For PtGe2 (Pnnm) we set out to find the biaxial strain in the (001) plane at which its in-plane stress reaches −1.616 GPa, within 0.200 GPa, by calculation with PET-MAD-S 1.6 in UPET 0.3.1. Only the settings -2, -1, +1 and +2 % were available for runs, and no values between them have been computed.

The search opened with a run at −1 %, which gave −1.227 GPa.

The value obtained so far was too high, and since more stretching needs more tensile stress, the search moved to −2 %, which gave −2.001 GPa. The settings −2 % and −1 % are neighbours, and the target of −1.616 GPa lies between their results, yet both miss it by more than the tolerance allows. The closest result came from −2 %, at −2.001 GPa, and a linear interpolation suggests the target would be reached at about −1.5 %.